We want to know at which strain along [100] under uniaxial stress the volume per atom of Sc5GaIn2N8 (Cm) comes to 11.40 Å³, allowing 0.01 Å³ either way. PBEsol calculations in VASP 6.6.1 will tell us. In this exercise, calculations are limited to -0.75, 0, +0.75 and +1.5 %.

The calculation at 0 % comes out at 11.35 Å³. So far the value is too low. Since stretching a crystal usually gives it more volume, the next run uses +1.5 %, which gives 11.45 Å³. A linear estimate based on the last two runs points to about +0.75 %. We take the nearest available setting, +0.75 %, which gives 11.40 Å³. This is within the tolerance, so the search ends here.

All runs so far are summarised below, listed in the order in which they were made.

| strain (%) | volume per atom (Å³) |
|---|---|
| 0 | 11.35 |
| 1.5 | 11.45 |
| 0.75 | 11.40 |